We look for the number of layers at which Sn2SeS (Pmc2_1) has a band gap of 1.06 eV, within 0.04 eV. The runs use HSE06@PBE in GPAW 26.7.0. The structures were relaxed beforehand with r2SCAN+rVV10. Calculations exist for 1, 2, 3 and 4 layers and for no other settings.

The first run, at 1 layer, gives 1.78 eV.
After a first run at the end of the range that came out too high, only one direction is left. 2 layers gives 1.27 eV.
That is closer, but not there yet. Going further, to 3 layers, gives 1.08 eV.
The result meets the tolerance. We stop here.